**Locating a crystal with a given mean nearest-neighbour distance among crystals of four elements**

Here, 12 crystals of four elements are candidates. One of them should have a mean nearest-neighbour distance of 2.538 Å, within 0.030 Å. The candidates are calculated one by one with PET-OMat-S, using UPET.

The mean atomic mass of each candidate is available beforehand. It is shown here.

```
candidate    structure  mean atomic mass (u)
Li2FeCoP2        P-4m2                    32
MgSc4ZnSe8       F-43m                    64
Ce4MnFe3Si4      P-4m2                    75
Cd4SnSe3S2        R-3m                    87
Ni3PdSiGe3          Pm                    66
ZrHfAl4C5          R3m                    40
Ni5Pt2IrSi8         Pm                    69
Ti2Mo2CN          Imm2                    52
Ba2TaBiS6        Fm-3m                    86
Mn4Co2SiSn       P-4m2                    61
Sc2AlInN4         P3m1                    36
AlB4PN4            R3m                    16
```

For crystals of four elements, earlier results indicate that mean atomic mass and mean nearest-neighbour distance mostly rise together. The candidates are chosen with this in mind. For ZrHfAl4C5, taken first, a mean nearest-neighbour distance of 2.090 Å is found. The value is too low. The next candidate, Ni5Pt2IrSi8, has a higher mean atomic mass (69 u). For it, 2.322 Å is obtained. The result is too low. A higher mean atomic mass is therefore sought. Ba2TaBiS6 is chosen (86 u), and it gives 2.701 Å. By a linear estimate, a mean atomic mass of about 79 u is needed. The closest remaining candidate is Ce4MnFe3Si4 (75 u). The result is 2.530 Å. This crystal is accordingly the one looked for, and no further crystals are examined.